How the pressure sets the density of TaCrS4 (P-6m2)

Our target is a density of 5.87 g/cm³ for TaCrS4 (P-6m2), within 0.01 g/cm³, and the setting to vary is the pressure. Each run is a rev-vdW-DF2 calculation in VASP 6.6.1. The calculations can only be run at a fixed set of settings, however: 0, 0.5, 1 and 2 GPa.

The opening run is made at 0 GPa and returns 5.64 g/cm³. At this point the value is too low. It is well established that pressure raises the density, so 0.5 GPa is the sensible next step. It gives 5.71 g/cm³. Drawing a straight line through the two most recent results puts the target near 1.64 GPa. We run at 2 GPa, the closest setting on offer, and get 5.87 g/cm³. That lies within the tolerance, and no further runs are needed.